## Finding the biaxial strain in the (001) plane that gives K2Se (antifluorite) a chosen minimum direct gap

Sought: the biaxial strain in the (001) plane at which K2Se (antifluorite) has a minimum direct gap of 2.079 eV, within 0.009 eV. Calculations with PBE+D3+SOC in SIESTA 5.4.2. Only the settings 0, +1.2, +2.4 and +3.6 % are available for runs.

At 0 % the value is 2.253 eV.

With the value from the extreme setting too high, the search moves inward to +2.4 %, which gives 2.134 eV.

By a straight line through the last two runs, the target lies at about +3.5 %. Run at +3.6 %, the nearest available: 2.073 eV.

That matches 2.079 eV within tolerance, and the search stops here, after three runs.